## Tuning of the density of ScZnInO4 (R3m) by biaxial strain in the (0001) plane

Sought is the biaxial strain in the (0001) plane at which ScZnInO4 (R3m) has a density of 5.180 g/cm³, within 0.005 g/cm³. Calculations with PET-OMat-S in UPET are used. Only 0, +0.5, +1 and +1.5 % are supported as settings for new runs.

At +0.5 %, a value of 5.211 g/cm³ is obtained.

It is known that stretching a crystal usually lowers its density. With the current value too high, +1 % was therefore chosen next, and 5.181 g/cm³ was obtained. With this, 5.180 g/cm³ is matched within the tolerance after two runs, and the search is closed.